The goal is a density of 4.41 g/cm³, within 0.01 g/cm³, for Ti7NiSi8 (Cm), and the setting we vary is the biaxial strain in the (001) plane. All runs use SevenNet-l3i5 in SevenNet. Because runs can only be done at -4.5, -3, -1.5 and 0 %, the question has to be settled at one of these settings.

At 0 %, the first calculation yields 4.37 g/cm³. Our current value is too low. Physics points the way here: stretching a crystal usually lowers its density. Following that, we moved to -1.5 % and obtained 4.41 g/cm³. This meets the tolerance, and the search is finished.